ZrTiSe4 (single layer): finding the biaxial strain in its plane that gives the wanted mean nearest-neighbour distance

Question: at which biaxial strain in its plane does the mean nearest-neighbour distance of ZrTiSe4 (single layer) reach 2.584 Å, within 0.001 Å? Calculations with GFN1-xTB in tblite 0.8.0 are used to find out. We can set up runs at -1.6, -0.8, 0, +0.8 and +1.6 % and at no other setting.

At 0 % the result is 2.571 Å. So far the value is too low. Known from physics: stretching a crystal usually moves its atoms apart. Next run uses +1.6 % and gives 2.584 Å. Close enough to 2.584 Å. Stopped after two runs.